## Which thickness of a film with (11-20) faces brings ScAlN2 (P3m1) to the wanted surface energy

You wanted to know at which thickness of a film with (11-20) faces ScAlN2 (P3m1) has a surface energy of 1.53 J/m², to within 0.01 J/m². I ran PBE in SIESTA 5.4.2 at several settings to find out. Runs are possible at 5, 6.7, 8.4 and 10 Å and at no setting in between.

The run at 8.4 Å came first, with 1.51 J/m².
The value was below the target, so I added a run at 10 Å to see the direction. That gave 1.47 J/m².
The step moved away from the target, so the next run was at 5 Å, on the other side, giving 1.67 J/m².
With the target between the values at 5 Å and 8.4 Å, the next setting was 6.7 Å, which gave 1.53 J/m².
This lands close enough to the target of 1.53 J/m², and the search ended after four runs.

All of the runs above are collected here in the order I ran them.

| thickness (Å) | surface energy (J/m²) |
|---|---|
| 8.4 | 1.51 |
| 10 | 1.47 |
| 5 | 1.67 |
| 6.7 | 1.53 |